### Finding the share of In replaced by Al that gives GaInN2 (R-3m) a set volume per atom

At which share of In replaced by Al does GaInN2 (R-3m) reach a volume per atom of 10.64 Å³, within 0.10 Å³? PET-OMat-S+D3(BJ) calculations in UPET answer this. Runs are possible only at 0, 25, 75 and 100 %.

Start at 100 %, which gives 8.85 Å³. Since the first run, at an end setting, already gave a value that is too low, only one side is left. Next: 75 %, giving 9.49 Å³.

The last two runs, joined by a straight line, point to about 30 %. At 25 %, the closest available, the result is 10.62 Å³. The target of 10.64 Å³ is met within the tolerance, and the search stops here.